Goal: a Debye temperature of 272.48 K, within 20.00 K, among 12 crystals of four elements. One candidate per run, calculated with PET-MAD-S 1.6 in UPET. The volume per atom of every candidate is known from earlier calculations and is listed below.

\begin{tabular}{lr}
\hline
candidate & volume per atom (Å³) \\
\hline
Zr4AlSiN2 (P-6m2) & 16.006 \\
Mg2VBO6 (R3) & 9.501 \\
HfNbMo2N4 (P2/m) & 10.685 \\
HfTiAsC (P3m1) & 14.564 \\
Cs2NaAlCl6 (Fm-3m) & 27.244 \\
Hf2TiCN2 (Pm) & 11.257 \\
Ta2Si2Ge3C (Cmm2) & 16.558 \\
ZrHfNbN3 (P3m1) & 11.559 \\
Hf3Ti3CN5 (P2/m) & 10.788 \\
TaNbPN (P1) & 13.541 \\
Mg2Cd4HgSe7 (R3m) & 28.240 \\
BeAg2GeS4 (I-4) & 19.812 \\
\hline
\end{tabular}

Among crystals of four elements, earlier results show that a larger volume per atom mostly goes with a lower Debye temperature. This guides the choice of candidates.

First, Mg2Cd4HgSe7 is calculated. Its Debye temperature is 189.95 K.

The result lies below the target, so the search moves to a smaller volume per atom. Cs2NaAlCl6, at 27.244 Å³, gives 233.82 K.

Too low. A candidate with a smaller volume per atom is next, BeAg2GeS4 (19.812 Å³), which gives 275.52 K.

The search stops here, since this crystal matches 272.48 K.